A worked search: the density of crystals of space group P-62m

In this example we had 9 crystals of space group P-62m and wanted to find one with a density of 7.934 g/cm³, within 0.200 g/cm³. We calculated the density with PBEsol in VASP 6.6.1, one candidate at a time.

The mean atomic mass of each candidate was known beforehand and is listed below.

| candidate | mean atomic mass (u) |
|---|---|
| CaHgSb | 121 |
| Zr3Cu3AuPb2 | 120 |
| MnPdSi | 63 |
| Sc3TiO6 | 28 |
| CaHgP | 91 |
| VCoSi | 46 |
| CaHgAs | 105 |
| K5AgS3 | 44 |
| Zr3Ga2Cu4 | 74 |

From earlier results we knew that, for crystals of space group P-62m, the density mostly rose with the mean atomic mass. So when we needed a higher density, we looked at candidates with a higher mean atomic mass.

1. The first candidate was VCoSi, and its density came out as 6.531 g/cm³.
2. Too low. We moved to a crystal with a higher mean atomic mass and chose MnPdSi, at 63 u. Its result was 7.939 g/cm³.

The value lay within the tolerance, so this crystal was the one, and the search was complete after two runs.